## Search over biaxial strain in the (001) plane for a target density in Fe3CoNi8 (Pmmm)

For Fe3CoNi8 (Pmmm), we vary the biaxial strain in the (001) plane until the density matches 9.193 g/cm³ within 0.020 g/cm³. All runs use PBEsol in VASP 6.6.1. The available settings are limited to -3.6, -2.4, -1.2 and 0 %.

A first run at 0 % gives a value of 9.093 g/cm³. We know that stretching a crystal usually lowers its density. As the present value is too low, the search continues with −2.4 % and obtains 9.294 g/cm³. From a straight line through the two most recent runs, the target lies at roughly −1.2 %. At −1.2 %, the closest available setting, we find 9.189 g/cm³. This value is within the tolerance, which ends the search.